Here we're looking for the biaxial strain in the (0001) plane that gives NaLiS2 (P3m1) a band gap of 1.00 eV, within 0.01 eV. The calculations are done with WC in SIESTA. For the structures, we started from ones relaxed with PBEsol. The runs are limited to -1.5, -0.75, 0, +0.75 and +1.5 %, with nothing in between.

First try: +0.75 %, which gives 1.14 eV. That's too high, and from one run we can't tell which way to go, so we try -0.75 %. It gives 1.05 eV. From a straight line through the last two runs, the target should be around -1.58 %. We run at -1.5 %, the nearest available setting, and get 1.00 eV. So we're within the tolerance, and that ends the search.